Crystals that contain tin: looking for a given band gap

We are looking for a crystal among 10 crystals that contain tin whose band gap is 1.027 eV, give or take 0.050 eV. Each candidate is calculated separately with PW91 in GPAW. All structures used here were first relaxed with PBE. The table below lists the mean atomic mass of each candidate, which is already known.

| candidate | mean atomic mass (u) |
|---|---|
| GeSn4Pb3 (Pm) | 146.13 |
| KLaSn2O6 (P4/mmm) | 51.14 |
| SiGeSn2O8 (I-4) | 38.84 |
| Zn2CdSnO4 (Pm) | 53.23 |
| GeSn (wurtzite) | 95.67 |
| LaTiRuSnO6 (F-43m) | 50.26 |
| GeSnSb2Te2Se3 (Cm) | 103.00 |
| BaAg2SnSe4 (I222) | 98.46 |
| YMgAuSn (F-43m) | 107.22 |
| GeSnO3 (Amm2) | 47.87 |

We can use a trend from earlier results here. For crystals that contain tin, those with a higher mean atomic mass mostly have a smaller band gap.

Our first candidate, LaTiRuSnO6, gives a band gap of 0.000 eV.

That is too low, so we move to a crystal with a lower mean atomic mass: SiGeSn2O8, at 38.84 u. It gives 1.310 eV.

Fitting a straight line to the last two results gives a mean atomic mass of about 41.31 u. The best match left is GeSnO3 (47.87 u), which comes out at 1.018 eV.

That matches the target within the tolerance, and the search ends with this crystal.